Goal: find the biaxial strain in its plane that brings the minimum optical phonon frequency of SnS2 (single layer) to 192.52 cm⁻¹ within 0.30 cm⁻¹, using PBEsol calculations in Quantum ESPRESSO. My runs are limited to 0, +1.5, +3 and +4.5 %.

My first setting was +3 %, which gives 191.93 cm⁻¹. That is too low, and one run does not tell me which direction to go, so I tried +1.5 % next. It gives 192.65 cm⁻¹. The result is within tolerance of the target, so no further runs are needed. Total: two runs.